For PbZrO3 (Amm2), the shear strain between [001] and [010] is varied until the band gap is within 0.006 eV of 3.666 eV. The runs use mBJ in VASP. The crystal structures were relaxed with PBE before these calculations. No runs can be made at settings other than 0, +1.12, +2.25 and +3.38 %.

Starting at 0 %, the result is 3.776 eV. The first run used the setting at one end of the range. Its value was too high. Only settings on one side are left, so +1.12 % is next. It gives 3.740 eV. A linear estimate based on the last two runs gives roughly +3.4 %. The next run uses +3.38 %, nearest to that, and yields 3.665 eV. The result lies close enough to the target of 3.666 eV, so no further run is needed.